## Share of Pt replaced by Zr and the mean nearest-neighbour distance of PtSe2 (single layer)

The target was a mean nearest-neighbour distance of 2.5561 Å, within 0.0090 Å, for PtSe2 (single layer), to be reached by choosing the share of Pt replaced by Zr. The calculations were done with PBEsol in VASP. The settings open to the runs were limited to 0, 25, 50, 75 and 100 %.

The starting point was 25 %, where the value came out as 2.5223 Å. Since the result was too low and a single run did not show the direction, 75 % was tried next. The value there was 2.5949 Å. A straight line through the last two runs reached the target at about 48 %. The nearest available setting was 50 %, which gave 2.5621 Å. This met the target: at 50 % the value was 2.5621 Å, after three runs in all.